One of 12 crystals of space group I4/mmm with a density of 7.584 g/cm³, within a tolerance of 0.300 g/cm³, is sought. The candidates are calculated in turn with PBE, using Quantum ESPRESSO. For all candidates the mean atomic mass is known in advance. The values are given in the following table.

| candidate | mean atomic mass (u) |
|---|---|
| LaScSi | 71 |
| YOs2Si2 | 105 |
| Co2Au | 105 |
| Sr2AgO4 | 50 |
| LaCu2Ge2 | 82 |
| Sr3Hf2O7 | 61 |
| CaNi2P2 | 44 |
| MnAl4Ag | 45 |
| PdIr2 | 164 |
| SrN2 | 39 |
| KIn4 | 100 |
| Ni2Ir3Si10 | 65 |

In earlier results for crystals of space group I4/mmm, the density mostly rises with the mean atomic mass, a higher mean atomic mass going with a higher density. This trend guides the selection.

The first candidate is Sr2AgO4, for which a density of 5.533 g/cm³ is obtained.

A crystal with a higher mean atomic mass is needed because the last value is too low. The choice falls on Ni2Ir3Si10 (mean atomic mass 65 u), which gives 7.342 g/cm³.

With this, the crystal that was sought has been found.